At which strain along [110] under uniaxial stress does the uniaxial stress of GaIn7Sb8 (P-4m2) come to 0.242 GPa, within 0.060 GPa? This question is addressed by PBEsol calculations performed with VASP. No settings other than -1.6, -0.8, +0.8 and +1.6 % were included in the calculations.

At +1.6 %, the first run returns 0.604 GPa. The result to date is too high. It is established that more stretching needs more tensile stress, so the search continues with +0.8 %, for which a value of 0.272 GPa is obtained. As this matches 0.242 GPa within the tolerance, the procedure is complete after two runs.